# Volume per atom of Ti2AlCu (Cmmm) as a function of pressure

At which pressure does the volume per atom of Ti2AlCu (Cmmm) reach 15.7 Å³, within 0.1 Å³? Calculations with EAM in LAMMPS answer this. The runs are limited to 0, 2, 4 and 6 GPa.

At 0 GPa, the first run yields 16.0 Å³. The value so far is too high. We know that pressure lowers the volume per atom. This points to 2 GPa as the next setting. It gives 15.7 Å³. With 15.7 Å³ at 2 GPa, the target is met after two runs.